Which of 10 single layers has a net spin moment per atom of 1.3 μB, within 0.1 μB? Candidates are calculated one at a time with rVV10 in VASP 6.6.1. From earlier calculations, the density of states near the Fermi level of each candidate is known. The values are given in the following table.

<table>
<tr><th>candidate</th><th>DOS within 0.2 eV of the Fermi level (states/eV per atom)</th></tr>
<tr><td>CdFeBr4</td><td>0.59</td></tr>
<tr><td>VSnS4</td><td>0.45</td></tr>
<tr><td>CrTe2</td><td>0.62</td></tr>
<tr><td>FeI2</td><td>1.14</td></tr>
<tr><td>TiVP2Te6</td><td>0.63</td></tr>
<tr><td>CoPd5I2</td><td>1.19</td></tr>
<tr><td>NiPS4</td><td>0.37</td></tr>
<tr><td>MgTiSnTe4</td><td>0.53</td></tr>
<tr><td>FeBr2</td><td>1.00</td></tr>
<tr><td>VNi3Te8</td><td>0.63</td></tr>
</table>

For single layers, earlier results indicate that the net spin moment per atom is mostly larger when the density of states near the Fermi level is higher. This rule guided the next choice.

1. The first candidate is NiPS4, with a net spin moment per atom of 0.2 μB.
2. The result is too low, so a crystal with a higher density of states near the Fermi level is chosen next: FeI2, with 1.14 states/eV per atom. It gives 1.3 μB.

The result matches the target of 1.3 μB, so this is the crystal sought. The search took two runs.